Picking a crystal by its band gap from crystals of space group I2_12_12_1

Which of these 15 crystals of space group I2_12_12_1 has a band gap of 3.942 eV, within 0.100 eV? We calculate the band gap for one candidate at a time, using HSE06 in the unnamed code. Earlier calculations give us the mean nearest-neighbour distance of every candidate, listed here:

| candidate | mean nearest-neighbour distance (Å) |
|---|---|
| Zn2HgTe3 | 2.73 |
| LiInSeS | 2.49 |
| PNO | 1.57 |
| AsNO | 1.73 |
| Zn2HgS3 | 2.42 |
| ZnCd2Se3 | 2.59 |
| Zn2CdSe3 | 2.53 |
| SiGe2SnC4 | 1.96 |
| CdGeAsP | 2.43 |
| MgSiSbAs | 2.50 |
| Al3AgAsPTe2 | 2.51 |
| SbNO | 1.92 |
| ZnSiSbAs | 2.47 |
| AlAgSeS | 2.38 |
| LiGaSeS | 2.36 |

Earlier results tell us something useful about crystals of space group I2_12_12_1: when the mean nearest-neighbour distance is larger, the band gap is mostly smaller. This guides which candidate we pick.

Our first candidate, MgSiSbAs, gives 1.267 eV. Too low. So we look for a smaller mean nearest-neighbour distance and choose SiGe2SnC4, at 1.96 Å. Its result is 2.217 eV. To bring the value up, we go to a crystal with a smaller mean nearest-neighbour distance: PNO, at 1.57 Å. This gives 6.806 eV. If we draw a straight line through the last two results, the target falls at a mean nearest-neighbour distance of about 1.81 Å. The closest remaining candidate is AsNO (1.73 Å), which gives 3.976 eV. This crystal matches the target of 3.942 eV, so we are done after four runs.